# Finding the biaxial strain in the (001) plane that gives HgCdSe2 (Cm) the desired volume per atom

The aim here is to find the biaxial strain in the (001) plane at which the volume per atom of HgCdSe2 (Cm) reaches 28.67 Å³ within 0.03 Å³, using PET-MAD-S 1.6+D3(BJ) calculations in UPET. Runs are available at -1.5, -0.75, 0, +0.75 and +1.5 % and at no other settings, which means the setting in question can only be one of these.

Starting at 0 %, the calculation gives 28.81 Å³. It is known that stretching a crystal usually gives it more volume. With the current value too high, this pointed the search toward -1.5 %, and the run there gave 28.50 Å³.

A straight line through the last two runs reaches the target at about -0.68 %, so the nearest available setting, -0.75 %, is taken next and gives 28.66 Å³. Since the value is within the tolerance, the search ends at this run, having used three runs in total.

The table below lists every run described above, in the order in which it was carried out.

```
strain (%)  volume per atom (Å³)
0                          28.81
-1.5                       28.50
-0.75                      28.66
```